Mo (bcc): the share of Mo replaced by In at which a target shear modulus is reached

Sought is the share of Mo replaced by In at which Mo (bcc) has a shear modulus of 65.25 GPa (within 9.00 GPa). Calculations with PBE in the unnamed plane-wave code are used for this. Only the settings 0, 12.5, 50 and 87.5 % can be used for the runs.

First, 12.5 % is tried. This gives 86.94 GPa.

This lies above the target. To see which way to go, a second run is made at 50 %, which gives 43.89 GPa. The target of 65.25 GPa could not be met within the tolerance. It lies between the results for 12.5 % and 50 %, two neighbouring settings, of which 50 % comes closer with 43.89 GPa. Interpolating linearly between the two results, 65.25 GPa is reached at about 31 %.